The question is at which biaxial strain in the (0001) plane the band gap of ZnS (P6_3mc) comes to 1.916 eV to within 0.010 eV. It is answered by calculations with PBEsol in GPAW 26.7.0. Only the settings -0.8, 0, +0.8 and +1.6 % are available for the calculations.

At 0 % the first result is 2.095 eV.

Too high. To learn which direction lowers it, the next run is at +0.8 %, which gives 2.013 eV.

Drawing a straight line through the two latest results puts the target near +1.75 %, so the next run is at +1.6 %. It gives 1.920 eV.

This is within the tolerance, and the search ends.